**Which of the crystals of space group Pm that contain phosphorus has the mean nearest-neighbour distance we want**

Goal: find, among 11 crystals of space group Pm that contain phosphorus, a crystal with a mean nearest-neighbour distance of 2.31 Å, within 0.01 Å. We run PBEsol in the unnamed code on one candidate at a time.

For guidance, this is the known mean atomic mass of each candidate:

```
candidate      mean atomic mass (u)
Si3GeSn2P8                    45.86
Ga6Sb2AsP3                    69.14
GaIn3P4                       67.26
Al4Ga2Sb3AsP2                 62.46
CuAgGe2P2S2                   55.34
In6SbAs3P2                    91.45
AlGa5As3P2N                   56.36
Mn2Co4WMoP4                   62.44
Al5InAs3P3                    47.28
Sc3B5AsP7                     30.04
Al7GaP8                       31.65
```

For crystals of space group Pm that contain phosphorus, a higher mean atomic mass has mostly gone with a larger mean nearest-neighbour distance in earlier results, so that's a useful guide here.

1. Our first calculation is for Al4Ga2Sb3AsP2, and it gives 2.47 Å.
2. Too high. Next is Si3GeSn2P8, whose mean atomic mass is lower at 45.86 u, and it gives 2.30 Å.

So this is the crystal we were looking for.